Target: a net spin moment per atom of 0.801 μB, with a tolerance of 0.060 μB. Candidates: 10 crystals that contain iron. Each is calculated in turn with PBE+rVV10L in VASP. The geometries were taken from an earlier relaxation with PBE.

The table below lists the density of states near the Fermi level for each candidate, taken from earlier calculations.

| candidate | structure | DOS within 0.2 eV of the Fermi level (states/eV per atom) |
|---|---|---|
| Sr2NbFeO6 | P4/mmm | 0.276 |
| FeCoPt | Imm2 | 1.134 |
| Mn6FeIrN2 | Fm-3m | 1.246 |
| FeCo | Cmmm | 1.093 |
| TiFeO3 | R-3 | 0.441 |
| FeNiPt | Imm2 | 0.827 |
| MnFeB8 | C2/m | 0.130 |
| FePd4 | R-3m | 1.192 |
| LaFe3Sn2 | P6/mmm | 0.980 |
| ZrTiFe2H2 | Amm2 | 0.764 |

Earlier results for crystals that contain iron point to a trend. A higher density of states near the Fermi level mostly comes with a larger net spin moment per atom, so we pick candidates accordingly.

First up is Sr2NbFeO6, which gives 0.374 μB.

The result is below the target, which points to a crystal with a higher density of states near the Fermi level. For TiFeO3, with a density of states near the Fermi level of 0.441 states/eV per atom, the value obtained is 0.800 μB.

The value is within the tolerance, so the search ends with this crystal after two runs.